Here we want to know what pressure brings the lattice parameter a of NbVC2 (P-6m2) to 2.9408 Å, within a tolerance of 0.0030 Å. Each step is a calculation with PBE using GPAW. Keep in mind that runs can only be done at the following settings: 0, 5, 10 and 15 GPa.

At 0 GPa, the first run comes out at 2.9631 Å. So far the value is too high. Since pressure usually shortens the lattice parameters, the next setting should lie on the side this points to, so we try 10 GPa. It gives 2.9241 Å. From the last two runs, a linear estimate puts the target at roughly 5.7 GPa. We take 5 GPa, the nearest available setting, and obtain 2.9428 Å. That is within the tolerance of the target, so the search is finished.